At which share of Ti replaced by Ge does the density of TiO2 (P6_222) come to 2.994 g/cm³, within 0.060 g/cm³? The question is addressed by calculations with r2SCAN, carried out in GPAW. Runs can be carried out at 0, 33.3, 66.7 and 100 %, and at no other settings.

Starting at 100 %, the calculation returns 3.508 g/cm³. Because the opening run at the extreme end of the range already produced a value above the target, the search could move in one direction only. At 66.7 % the result was 3.006 g/cm³. The result is close enough to the target value of 2.994 g/cm³, so the search ends after two runs.